**Strain along [100] under uniaxial stress as a control of the mean nearest-neighbour distance in Mg3Te2Se (Imm2)**

At which strain along [100] under uniaxial stress does the mean nearest-neighbour distance of Mg3Te2Se (Imm2) come to 2.6361 Å, within 0.0006 Å? We answer this with LDA calculations in CP2K 2026.2. Calculations are available only at -1.5, 0, +1.5 and +3 %.

The calculation at 0 %, the starting point, gives 2.6390 Å. It is known that stretching a crystal usually moves its atoms apart. As the result was too high, the search moved to -1.5 % and obtained 2.6359 Å. This value falls within the tolerance, and no further runs are needed.